Finding a target ionisation energy among films that contain gallium

Among 12 films that contain gallium, we looked for one with an ionisation energy of 4.37 eV, within 0.05 eV. The ionisation energy was calculated with vdW-DF-cx in SIESTA, candidate by candidate. We did not relax the structures here. That had been done earlier with PBE.

The table shows the band gap of the candidates, as found in earlier calculations.

```
candidate        crystal structure                     film  band gap (eV)
Ga2SbAs(010)                Pmc2_1                   14.6 Å            0.2
Ga3AlN4(10-10)                   –  11 Å, Al at the surface            1.6
GaInN2(11-20)                  R3m                   10.2 Å            0.7
Ga2InAs3(11-20)               P3m1                    4.2 Å            1.6
AlGa2SbAs2(100)              I-4m2                    4.2 Å            1.1
Al3Ga2N5(11-20)                  –   8 Å, Ga at the surface            2.4
ScGa3N4(10-10)                   –  11 Å, Sc at the surface            1.5
GaN(10-10)                       –  11 Å, Ga at the surface            1.5
GaIn3Sb4(010)                   Cm                    4.6 Å            1.1
Ga3InN4(10-10)                   –  11 Å, In at the surface            0.4
Ga3AsP2(11-20)                P3m1                    3.9 Å            1.9
GaInSb2(11-20)                P3m1                    6.8 Å            0.6
```

Among films that contain gallium, a larger band gap had mostly gone with a higher ionisation energy in earlier results. We used this to choose.

The first candidate was AlGa2SbAs2(100). Its ionisation energy came out as 4.89 eV. The result was above the target. We chose GaInSb2(11-20), whose band gap was smaller at 0.6 eV. It gave 4.83 eV. Above the target. A crystal with a smaller band gap was needed. We took Ga2SbAs(010) (0.2 eV), which gave 4.40 eV. The crystal matched the target. We stopped here.